We want a crystal with a Fermi velocity of 3.810 ×10⁵ m/s, within 0.100 ×10⁵ m/s, from a list of 12 crystals that contain silicon. Method: optB88-vdW, program: VASP 6.6.1, one candidate per run. The structures used here were relaxed with r2SCAN first.

For guidance, the mean atomic mass of each candidate, already known:

```
candidate  structure  mean atomic mass (u)
MoSiC2           R3m                  37.0
Ti2SiGe         C2/m                  49.1
SiGe       NiAs type                  50.4
ZrNbSiGe        Pmmm                  71.2
Zr2SiGe         C2/m                  70.8
LuSi            Cmcm                 101.5
YbSi            Cmcm                 100.6
W2SiGe          Cmmm                 117.1
ZrMoSiC          R3m                  56.8
Hf2SiGe         C2/m                 114.4
TaNbSi2         R-3m                  82.5
ZrTaSiC          R3m                  78.1
```

For crystals that contain silicon, past results show mean atomic mass and Fermi velocity mostly rising together: a higher mean atomic mass, a higher Fermi velocity. That steers the search.

We started with ZrNbSiGe. Its Fermi velocity comes out at 5.192 ×10⁵ m/s. Too high, so we chose ZrMoSiC, with a lower mean atomic mass of 56.8 u. It gives 2.879 ×10⁵ m/s. Drawing a straight line through the two latest points suggests a mean atomic mass near 62.6 u. So next is Zr2SiGe (70.8 u): 3.807 ×10⁵ m/s. This is the crystal we were looking for, found after three runs.